At which share of Zr replaced by Ti does the lattice parameter b of YZr2Hf (Pmm2) come to 5.1529 Å, within 0.0100 Å? Calculations with AM05, run in SIESTA, are used to find out. Runs can be carried out at 0, 25, 50, 75 and 100 %, and nowhere in between.

The first run, at 100 %, gives 4.8827 Å. With the first result too low at an end of the range, only one side of the settings was left to try. Setting 50 % came next and yielded 5.0294 Å. A straight line through the last two runs reaches the target at about 8 %. The nearest available setting is 0 %, which gives 5.1570 Å. As this is within the tolerance around the target, the search ends.